We search 8 crystals that contain silver for a maximum atomic spin moment of 1.61 μB, within 0.10 μB. Candidates are calculated one by one with r2SCAN+rVV10 in the unnamed plane-wave code. The table below shows the volume per atom of each candidate, as found in earlier calculations.

| candidate | volume per atom (Å³) |
|---|---|
| Al2CoAg (P4/mmm) | 13.7 |
| CrAgTe2 (R3m) | 25.8 |
| NiAgO2 (R-3m) | 11.2 |
| KMnAgCl6 (P312) | 26.8 |
| TmInAg2 (Heusler) | 20.6 |
| Ag2ReCl6 (R-3) | 22.5 |
| MnAg2Sn (Heusler) | 18.1 |
| GdAg (CsCl type) | 23.9 |

Earlier results for crystals that contain silver link the two properties: a larger volume per atom usually means a larger maximum atomic spin moment. We use this to choose.

The first candidate is Ag2ReCl6. Its maximum atomic spin moment comes out as 1.79 μB. The result exceeds the target, so a smaller volume per atom is needed. TmInAg2 has 20.6 Å³ and gives 1.56 μB. This crystal fits. No further candidate is needed.